**Finding the share of Ga replaced by Al that gives Ga2Tl2Se3S (P3m1) a target lattice parameter c**

This entry searches for the share of Ga replaced by Al at which Ga2Tl2Se3S (P3m1) has a lattice parameter c of 16.592 Å, within 0.004 Å. All runs use r2SCAN+D3(BJ) in the unnamed plane-wave code. Runs are available only at 0, 33.3, 66.7, 83.3 and 100 %.

The first run is at 100 %. It gives 16.646 Å.

The first run sat at an extreme setting and came out too high. That leaves settings on one side only. 83.3 % is next. It gives 16.625 Å.

A linear estimate from the last two runs puts the target at about 57 %. The next run is at 66.7 %, the nearest setting. Result: 16.616 Å.

By a straight line through the last two results, the target lies near 22 %. So the next run is at 33.3 %. It gives 16.592 Å.

This meets the target of 16.592 Å. No further runs.